# Locating the isotropic strain that yields a desired volume per atom for BaTiO3 (cubic perovskite)

The aim is a volume per atom of 11.63 Å³ (tolerance 0.01 Å³) for BaTiO3 (cubic perovskite), to be reached by varying the isotropic strain. Calculations use r2SCAN in the unnamed plane-wave code. No setting other than -3, -2.92, -0.6, 0, +5.49 and +5.95 % can be sampled.

At 0 %, the initial calculation yields 12.74 Å³. The value obtained so far is too high. It is known that a stretched lattice has more volume per atom, so the search moves to -0.6 % and obtains 12.51 Å³. A linear estimate from the last two points places the target near -2.896 %. We run the closest setting, -2.92 %, and obtain 11.66 Å³. Drawing a straight line through the last two results points to about -3.002 %. The run at -3 %, closest to this, gives 11.63 Å³. This lies within the tolerance, and the search ends after four runs.